Dependence of the maximum zone-centre phonon frequency without LO shift of WMoO6 (P4mm) on strain along [100] under uniaxial stress

This section determines the strain along [100] under uniaxial stress at which the maximum zone-centre phonon frequency without LO shift of WMoO6 (P4mm) reaches 971.49 cm⁻¹, within 1.00 cm⁻¹. The question is answered by calculations with MACE-MPA-0 in MACE 0.3.16. The set of permitted settings comprises -0.8, 0, +0.8 and +1.6 % and nothing beyond these.

A first calculation is carried out at 0 % and returns 964.29 cm⁻¹. As the value is too low and the direction of change is not yet known, a second run at +1.6 % is performed, with a result of 949.43 cm⁻¹.

According to a linear estimate from the last two runs, the target lies at about -0.78 %. The calculation is carried out at -0.8 %, the nearest available setting, and produces 971.24 cm⁻¹. With this result the target of 971.49 cm⁻¹ is met within the tolerance, and the search is complete.

The following table summarizes all runs in the order in which they were performed.

\begin{tabular}{lr}
\hline
strain (\%) & max. phonon at Γ, no LO shift (cm⁻¹) \\
\hline
0 & 964.29 \\
1.6 & 949.43 \\
-0.8 & 971.24 \\
\hline
\end{tabular}